Among 14 crystals that contain oxygen, I look for one with an elastic constant C11 of 130.14 GPa, allowing 10.00 GPa either way. Each candidate is calculated separately with MACE-MPA-0 in MACE 0.3.16.

The table shows the formation energy of the candidates, taken from earlier calculations.

```
candidate	formation energy (eV/atom)
Zr2HfNbO8 (I-42m)	-3.30
SiSn3O8 (R-3)	-1.88
ScPO4 (I-4)	-3.00
YScO3 (R-3)	-3.66
Mg5Cd2O7 (R-3m)	-2.31
LuScO3 (P-3m1)	-3.66
LiScIr4O8 (F-43m)	-1.21
ScNO4 (I4_1/amd)	-1.44
La3InO (Pm-3m)	-1.50
SrZrCO (P3m1)	-1.49
LaZnPO (R-3m)	-1.98
Ca2TiGeO6 (R3)	-2.82
SiPbO3 (cubic perovskite)	-1.88
Zn3CdO4 (P-4m2)	-1.45
```

I choose the next candidate using a trend from earlier results: in crystals that contain oxygen, a higher formation energy mostly comes with a lower elastic constant C11.

The first candidate is LuScO3. Its elastic constant C11 comes out as 271.20 GPa. The result lies above the target. Next I take Ca2TiGeO6, with a higher formation energy of -2.82 eV/atom, and obtain 258.68 GPa. Too high, so the next candidate should have a higher formation energy. I pick SiSn3O8, with -1.88 eV/atom, which gives 417.94 GPa. I expected SiSn3O8 to come closer, but its result moved away from the target. The formation energy is clearly not all that counts, so I continue. To bring the value down, I go to a crystal with a higher formation energy: LiScIr4O8 (-1.21 eV/atom). It gives 110.00 GPa. If I draw a straight line through the last two results, the target falls at a formation energy of about -1.25 eV/atom. The closest remaining candidate is ScNO4, at -1.44 eV/atom, and it yields 94.08 GPa. With ScNO4 the value moved the wrong way, which shows that the formation energy is not the only thing that matters. The search goes on. Since the value is too low, I choose a crystal with a lower formation energy, namely La3InO at -1.50 eV/atom. Its result is 120.51 GPa. This crystal meets the requirement, so no further candidates need to be checked.